This section searches 11 point defects in crystals that contain carbon for a crystal with a change in volume per atom of 1.813 %, allowing a deviation of 0.100 %. Calculations with PET-OMAD-S+D3(BJ) in UPET 0.3.1 are carried out for one candidate after another. Earlier calculations give the distance to the site's neighbours of each candidate, as listed in the following table.

```
candidate  crystal structure                      defect  mean distance to neighbours (Å)
SiC                     P3m1   N-doped, cell of 40 atoms                           1.9024
Si5SnC6                   R3   N-doped, cell of 24 atoms                           1.9676
Mg2C            antifluorite  Ag-doped, cell of 24 atoms                           2.4388
Si7Ge6C                   R3  Ga-doped, cell of 28 atoms                           2.3788
SiSnC2                  P3m1                       25% B                           1.9767
Ti4GeC3                P-43m   P-doped, cell of 32 atoms                           2.3237
GeSiC2                 P-6m2   N-doped, cell of 36 atoms                           1.8018
Ta2NbVC2                P3m1                      25% Ti                           2.1004
TiSiC2                P6_3mc                      25% Sb                           2.0895
GeC                     P3m1  Ga-doped, cell of 30 atoms                           2.0052
Si7Ge2C3                  Cm  Bi-doped, cell of 36 atoms                           2.5780
```

Earlier results for point defects in crystals that contain carbon indicate that the distance to the site's neighbours and the change in volume per atom mostly rise together. Candidates with a larger distance to the site's neighbours are therefore expected to have a larger change in volume per atom.

For the first candidate, N-doped Si5SnC6, the calculated change in volume per atom is -0.534 %.

This is too low, so the next candidate should have a larger distance to the site's neighbours: Ga-doped Si7Ge6C, with 2.3788 Å. It gives 0.318 %.

Because the last result is too low, the search moves to a crystal with a larger distance to the site's neighbours, namely Bi-doped Si7Ge2C3 (2.5780 Å). The result is 1.784 %.

This crystal meets the target of 1.813 % within the tolerance, and the search ends after three runs.